## Density of GaInCu2O4 (P-3m1) as a function of strain along [1-100] under uniaxial stress

Problem: find the strain along [1-100] under uniaxial stress at which the density of GaInCu2O4 (P-3m1) reaches 6.071 g/cm³ within 0.006 g/cm³. The density is calculated with MACE-MPA-0 in MACE 0.3.16. Calculations are available only at the following settings: -2.4, -1.2, 0, +1.2 and +2.4 %.

The first run, at 0 %, gives 6.022 g/cm³.

The setting -1.2 % is chosen next, since the value so far is too low and stretching a crystal usually lowers its density. The calculation at -1.2 % gives 6.054 g/cm³.

A straight line through the two most recent runs puts the target at roughly -1.8 %. The next run uses -2.4 %, the closest possible setting, and yields 6.085 g/cm³.

The search ends without a setting within the tolerance. The neighbouring settings -2.4 % and -1.2 % give results on either side of 6.071 g/cm³. The nearest result is that of -2.4 %, 6.085 g/cm³. A straight line between the two results gives the target at approximately -1.9 %.